# Setting share of P replaced by As to reach a given volume per atom in AlP (zinc blende)

Target: volume per atom of AlP (zinc blende) at 22.001 Å³ ± 0.100 Å³. Variable: share of P replaced by As. Method PBEsol, program Quantum ESPRESSO 7.5. Runs are available only at 0, 25, 50, 75 and 100 %.

First run at 25 % gives 21.015 Å³.

To see which way to go from a value that is too low, run at 50 %. It gives 21.621 Å³.

Estimate by straight line: 66 %. Next run at 75 %: 22.249 Å³.

Result: no setting qualifies. Closest is 75 % with 22.249 Å³. The target of 22.001 Å³ lies between the values for 50 % and 75 %, two neighbouring settings, and interpolating linearly between them places it at about 65 %.